The question here is at which biaxial strain in the (010) plane the minimum direct gap of WMo3S8 (Pmm2) reaches 1.084 eV, within 0.020 eV. We answer it with rev-vdW-DF2 calculations in Quantum ESPRESSO. Only the settings 0, +1, +2 and +3 % were available for the runs.

We begin at 0 %, which yields 1.450 eV. The starting setting was at one end of the range, and the value it produced is too high. This leaves only settings on one side to try. We therefore continue with +1 %, which yields 1.400 eV.

Since the result is closer but still short of the target, we continue to +2 %, which yields 1.228 eV. From a straight line through the latest two values, the target falls at roughly +2.8 %. Running the nearest setting, +3 %, gives 1.071 eV. This lies within the tolerance, which completes the search.